The task is to find the thickness of a film with (100) faces at which NaNO2 (Imm2) has an electron affinity of 3.01 eV, within 0.01 eV. Each trial is an LAK calculation in VASP 6.6.1. It should be borne in mind that the atomic positions and cell shapes come from a prior relaxation with PBEsol. We are restricted to the settings 3.5, 5.3, 7.1 and 8.9 Å, since runs are possible at these and at no others.

At 3.5 Å the calculation gives 2.77 eV. With the first run made at a limit of the range and its value too low, settings on only one side are left for consideration. 7.1 Å is selected next. The result is 3.01 eV. This is within the tolerance, so the search stops here.